Locating the biaxial strain in the (0001) plane that yields a desired volume per atom for TiAl2CoNi2 (P3m1)

At which biaxial strain in the (0001) plane does the volume per atom of TiAl2CoNi2 (P3m1) reach 12.543 Å³, within 0.030 Å³? We answer this with MACE-MPA-0 calculations in MACE. Only the settings 0, +1, +2 and +3 % are admissible for the calculations.

Starting from +3 %, the calculation gives 12.907 Å³. The value obtained so far is too high. It is known that stretching a crystal usually gives it more volume, so the search moves to +2 % and obtains 12.732 Å³.

Drawing a straight line through the last two results points to about +0.9 %. The run at +1 %, closest to this, gives 12.563 Å³. The result is close enough to the target of 12.543 Å³, so no further runs are needed.